Finding the biaxial strain in the (001) plane that gives YScV2O8 (I-4) a chosen density

Let's find the biaxial strain in the (001) plane at which the density of YScV2O8 (I-4) hits 4.476 g/cm³, within 0.007 g/cm³. We use the unnamed code with r2SCAN for each run. The list of possible settings is short: -1.5, -0.75, 0, +0.75 and +1.5 %. Nothing outside that list can be run.

Starting at 0 %, we get 4.533 g/cm³. The result is too high. It helps to recall that stretching a crystal usually lowers its density. Following that, we try +0.75 %, which gives 4.497 g/cm³. A straight line through the last two runs reaches the target at about +1.19 %. The nearest setting we can use is +1.5 %, and it gives 4.461 g/cm³. No setting hits the target here. The neighbours +0.75 % and +1.5 % bracket 4.476 g/cm³, yet both miss by more than the tolerance. The nearest result comes from +1.5 %, at 4.461 g/cm³, and a straight line between the two puts the crossing near +1.19 %.